Matching a target bulk modulus within crystals that contain hafnium

This section searches 10 crystals that contain hafnium for a bulk modulus of 115.87 GPa, with a tolerance of 6.00 GPa. The bulk modulus is calculated for each candidate in turn, with PET-OMat-S in UPET. Earlier calculations provide the mean nearest-neighbour distance for all candidates, shown in the table.

| candidate | mean nearest-neighbour distance (Å) |
|---|---|
| Hf8AlGe3 (P422) | 2.774 |
| ZrHfV2Si4 (Pm) | 2.509 |
| HfTiTe2 (P-62m) | 2.850 |
| HfTaNb4N6 (P3m1) | 2.208 |
| Hf2PN (R-3m) | 2.380 |
| Hf2NbCN2 (I4mm) | 2.237 |
| HfNiPb (half-Heusler) | 2.686 |
| Hf2SiN4 (Cc) | 1.884 |
| Hf2Nb3C2N3 (C2/m) | 2.205 |
| HfTaSi2 (R-3m) | 2.604 |

The choice is guided by a trend seen in earlier results for crystals that contain hafnium: those with a larger mean nearest-neighbour distance mostly show a lower bulk modulus.

The first candidate is Hf2PN, with a bulk modulus of 185.29 GPa.

The result is above the target. The next candidate, HfNiPb, has a larger mean nearest-neighbour distance of 2.686 Å and gives 118.71 GPa.

That matches the target of 115.87 GPa, and the search stops with this crystal.